The question was which share of Ti replaced by Hf gave Ba2SrTi3O9 (Cmmm) a lattice parameter b of 17.0324 Å, within 0.0400 Å. It was answered with calculations using r2SCAN in VASP. Calculations could be carried out only at 0, 33.3, 66.7 and 100 %.

Starting at 66.7 %, the calculated value was 17.3016 Å.

The result was too high. With only one point, the direction was unknown, so 0 % was tried next, and it gave 16.8366 Å.

A linear estimate from the last two runs put the target at about 28 %, so the next run was made at the nearest available setting, 33.3 %. It gave 17.0580 Å.

With the result within the tolerance around the target of 17.0324 Å, the search was complete after three runs.

For reference, the runs described above are listed below in the order in which they were made.

| share replaced (%) | b (Å) |
|---|---|
| 66.7 | 17.3016 |
| 0 | 16.8366 |
| 33.3 | 17.0580 |